Tuning the strain normal to the plane of Ti3CrMo2N6 (P-6) by biaxial strain in the (0001) plane

At which biaxial strain in the (0001) plane does the strain normal to the plane of Ti3CrMo2N6 (P-6) reach -0.7 %, within 0.1 %? Calculations with PBEsol in VASP 6.6.1 answer this. The settings available for runs are -1.5, -0.75, +0.75 and +1.5 %, and no others.

A run at -0.75 % comes first. It gives 0.4 %.

So far the result is too high. Since a crystal that is stretched in a plane usually gets thinner across it, the next run uses +0.75 %. The result is -0.3 %.

Drawing a straight line through the last two results gives about +1.61 %. The nearest setting we can use is +1.5 %. There the value is -0.7 %.

This is within the tolerance of the target, -0.7 %. The search ends here, after three runs.